Suppose we want the minimum direct gap of Mg2SiGeO6 (Cm) to be 2.85 eV, give or take 0.01 eV. What strain along [001] under uniaxial stress is needed? Calculations with GLLB-SC, using GPAW 26.7.0, will tell us. The crystal structures used here had already been relaxed with r2SCAN, which is a different method. You cannot pick any setting you like, though. A run can be carried out at -1.5, -0.75, 0, +0.75 and +1.5 % only.

At 0 %, the first run comes out at 2.82 eV.

That is too low, and a single run cannot tell us which way to go, so we make a second run at -0.75 %. It gives 2.79 eV.

Fitting a straight line to the last two runs puts the target at about +0.75 %. Running at the nearest available setting, +0.75 %, we obtain 2.87 eV.

The settings 0 % and +0.75 % are neighbours, and the target of 2.85 eV lies between their results, but neither result is within the tolerance. The closest is +0.75 %, with 2.87 eV. A straight line between the two results would reach the target at about +0.45 %.